Which biaxial strain in the (0001) plane gives AlInO3 (R3m) a band gap of 2.02 eV, within 0.03 eV? We answer this with PW91 calculations in SIESTA 5.4.2. Here the calculation accepts only a few settings, namely -2.4, -1.2, 0, +1.2 and +2.4 %.

A first calculation at 0 % gives 1.90 eV. The result is below the target. To find the direction, we run at -1.2 % as well, and obtain 2.03 eV. We are now within the tolerance, so no further run is needed. The search takes two runs in total.